Matching a target transverse speed of sound among crystals of space group Pm-3m

Calculations with r2SCAN in VASP were made for one candidate after another, to find among 13 crystals of space group Pm-3m one with a transverse speed of sound of 2.874 km/s within 0.100 km/s.

The following table gives the mean nearest-neighbour distance of the candidates, as found in earlier calculations.

```json
[
  {"candidate": "HfCr3N4", "mean nearest-neighbour distance (Å)": 2.15},
  {"candidate": "K4ICl3", "mean nearest-neighbour distance (Å)": 3.28},
  {"candidate": "Ca3SiO", "mean nearest-neighbour distance (Å)": 2.55},
  {"candidate": "Sc3PbC", "mean nearest-neighbour distance (Å)": 2.47},
  {"candidate": "Sr3SnO", "mean nearest-neighbour distance (Å)": 2.79},
  {"candidate": "Nb4CN3", "mean nearest-neighbour distance (Å)": 2.21},
  {"candidate": "YRh3B", "mean nearest-neighbour distance (Å)": 2.26},
  {"candidate": "TaMo3C4", "mean nearest-neighbour distance (Å)": 2.19},
  {"candidate": "Ca3GeN", "mean nearest-neighbour distance (Å)": 2.60},
  {"candidate": "K8Se3S", "mean nearest-neighbour distance (Å)": 3.27},
  {"candidate": "SrMg3O4", "mean nearest-neighbour distance (Å)": 2.28},
  {"candidate": "ZrHf3N4", "mean nearest-neighbour distance (Å)": 2.27},
  {"candidate": "KB6", "mean nearest-neighbour distance (Å)": 1.88}
]
```

For crystals of space group Pm-3m, earlier results showed that the transverse speed of sound was mostly lower where the mean nearest-neighbour distance was larger. The search made use of this.

First, Sc3PbC was calculated, giving 3.638 km/s. The result exceeded the target, and Sr3SnO, whose mean nearest-neighbour distance was 2.79 Å, was chosen for its larger mean nearest-neighbour distance. It gave 2.874 km/s. This crystal met the tolerance, and the search stopped after two runs.